**Crystals that contain lithium: locating a target longitudinal speed of sound**

The target is a longitudinal speed of sound of 4.61 km/s, within 0.10 km/s, among 11 crystals that contain lithium. Each candidate is calculated in turn with PET-MAD-S 1.6, using UPET 0.3.1.

The mean atomic mass of each candidate is already known:

| candidate | structure | mean atomic mass (u) |
|---|---|---|
| Cs2LiBi | Cmcm | 120.44 |
| NaLiBrCl | R3m | 36.32 |
| Li4Ag2BiSb | P4/nmm | 71.78 |
| SrLiN | P4_2/mmc | 36.19 |
| Li2ClF | P4/mmm | 17.08 |
| LiPb | P4/mmm | 107.07 |
| Li4AgCl5 | I4/mmm | 31.29 |
| NaLiVBiO6 | R3 | 38.58 |
| Na5Li | P-3m1 | 20.31 |
| Li2MgSn | P6_3/mmc | 39.22 |
| Li2In2SeS3 | C2 | 52.33 |

Among crystals that contain lithium, a higher mean atomic mass has mostly gone with a lower longitudinal speed of sound in earlier results, and the search uses this to choose. The first candidate is Li2ClF, with a longitudinal speed of sound of 6.12 km/s. Since the result exceeds the target, Li2In2SeS3 follows, its mean atomic mass being higher at 52.33 u. The result is 4.11 km/s. The last two points, taken on a straight line, suggest a mean atomic mass of about 43.56 u. The best remaining match is Li2MgSn, with 39.22 u, and its result is 4.54 km/s. Here the crystal that was looked for is found, and no further candidates are needed.